Among 13 crystals of four elements, one with a band gap of 1.037 eV, within 0.100 eV, was to be found. Candidates were calculated one at a time with PBE in GPAW. The formation energy of each candidate is known from earlier calculations and is listed below.

| candidate | formation energy (eV/atom) |
|---|---|
| Fe3Rh3AsP2 (Pm) | −0.39 |
| SrCaFe4As4 (Cmmm) | −0.50 |
| Mn2Al6Cu3Re (C2/m) | −0.20 |
| VGaSnC (P3m1) | 0.49 |
| KLaBr3Cl (R3m) | −2.09 |
| LuScB2O6 (R-3) | −3.03 |
| SiGe3Sn4O16 (Imm2) | −1.67 |
| Ti2Pd2SiGe (Pmn2_1) | −0.77 |
| NaLi2Bi3S6 (C2/m) | −0.75 |
| CaSn2PbO6 (Amm2) | −1.72 |
| AlIn2As2N (P3m1) | −0.05 |
| MgZn2SeS2 (I-4m2) | −0.98 |
| NaAgPdH4 (P4_2/mmc) | −0.02 |

The candidates were chosen with the help of earlier results for crystals of four elements, in which a higher formation energy mostly goes together with a smaller band gap.

The search was started with AlIn2As2N, which gave 0.000 eV. Too low a result was obtained, and the next candidate, Ti2Pd2SiGe, was picked for its lower formation energy of −0.77 eV/atom. Its result is 0.000 eV. To bring the result up, SiGe3Sn4O16 was taken next, as its formation energy of −1.67 eV/atom is lower. It gave 0.987 eV. This crystal is therefore the one that was looked for, and the search was ended there.